**Crystals that contain selenium: screening for a target lattice thermal conductivity at 300 K**

Which of 11 crystals that contain selenium has a lattice thermal conductivity at 300 K of 8.6 W/(m K), within 0.7 W/(m K)? We calculate the lattice thermal conductivity at 300 K one candidate at a time with PET-MAD-S 1.6 in UPET. For each candidate, the transverse speed of sound is already known from earlier calculations:

| candidate | structure | transverse speed of sound (km/s) |
|---|---|---|
| Cu2AgPSe4 | I-42m | 1.94 |
| MgHgSe2 | P-4m2 | 1.66 |
| MgCdSe2 | P-4m2 | 1.96 |
| MgCdSeS | Pmm2 | 2.11 |
| ZnGaAgSe3 | Cm | 1.93 |
| MgZnSe2 | P-4m2 | 2.32 |
| CdSe | wurtzite | 1.71 |
| Mg3SeS2 | I-4m2 | 2.80 |
| MgZnSe2 | Pmc2_1 | 2.28 |
| FeSe2 | Pnnm | 3.56 |
| MgZn3Se4 | I-42m | 2.36 |

The choice follows a trend from earlier results for crystals that contain selenium: where the transverse speed of sound is higher, the lattice thermal conductivity at 300 K is mostly higher.

The search begins with MgHgSe2. Its lattice thermal conductivity at 300 K is 1.6 W/(m K).

The result is too low, so we move to a crystal with a higher transverse speed of sound: MgCdSeS, with 2.11 km/s. It gives 9.6 W/(m K).

By linear estimate from the last two results, the target lies near a transverse speed of sound of 2.05 km/s. The closest remaining candidate, MgCdSe2 at 1.96 km/s, gives 8.7 W/(m K).

This is the crystal in question, and the search ends after three runs.